Target gap between filled and empty levels within a set of rhenium-doped crystals that contain oxygen

Using the unnamed code with PBEsol, the gap between filled and empty levels is calculated for candidates from 12 rhenium-doped crystals that contain oxygen, one at a time, until one reaches 1.223 eV within 0.050 eV.

Earlier calculations give the following values of distance to the site's neighbours for the candidates.

\begin{tabular}{lrrr}
\hline
candidate & crystal structure & defect & mean distance to neighbours (Å) \\
\hline
HfO2 & P4\_2/nmc & Re-doped, cell of 48 atoms & 1.998 \\
LaYNb2O8 & C2 & Re-doped, cell of 24 atoms & 1.890 \\
SiO2 & P3\_221 & Re-doped, cell of 27 atoms & 1.870 \\
NiO & R-3m & Re-doped, cell of 28 atoms & 2.041 \\
MgO & rock salt & Re-doped, cell of 54 atoms & 2.179 \\
Bi2SeO2 & I4/mmm & Re-doped, cell of 45 atoms & 1.906 \\
ScTaO4 & P2/c & Re-doped, cell of 24 atoms & 1.968 \\
ZrO2 & P4\_2/nmc & Re-doped, cell of 48 atoms & 1.993 \\
MgMn2O8 & – & Re-doped, sheet, cell of 33 atoms & 1.729 \\
LaNbO4 & I4\_1/a & Re-doped, cell of 48 atoms & 1.851 \\
PbTiO3 & P4mm & Re-doped, cell of 40 atoms & 2.435 \\
TaInO4 & P2/c & Re-doped, cell of 24 atoms & 1.966 \\
\hline
\end{tabular}

The choice is guided by earlier results for rhenium-doped crystals that contain oxygen, in which a larger distance to the site's neighbours usually accompanies a smaller gap between filled and empty levels.

Re-doped MgO is taken first, and its gap between filled and empty levels is 0.000 eV.

This is too low, so a crystal with a smaller distance to the site's neighbours comes next: Re-doped LaNbO4, whose distance to the site's neighbours is 1.851 Å. It gives 0.532 eV.

With the value below the target, a candidate with a smaller distance to the site's neighbours is needed, and Re-doped MgMn2O8 (1.729 Å) gives 2.010 eV.

The search ends without a match. Judging by the results so far and the rule used to guide the search, the sought crystal should have a distance to the site's neighbours between 1.729 Å and 1.851 Å, yet none of the untried candidates falls within that range. The closest result was that of Re-doped LaNbO4, at 0.532 eV.